The target is a density of 4.023 g/cm³ for LiFeF3 (Cmc2_1), with a tolerance of 0.008 g/cm³. We vary the biaxial strain in the (001) plane and calculate each setting with LDA in VASP 6.6.1. We can run the calculation at -1.2, 0, +1.2 and +2.4 %, and at no other setting.

We start at 0 % and obtain 4.080 g/cm³. The result so far is too high, and stretching a crystal usually lowers its density. On that basis the search continues with +1.2 %, which returns 4.024 g/cm³. This is within the tolerance, so the search ends here.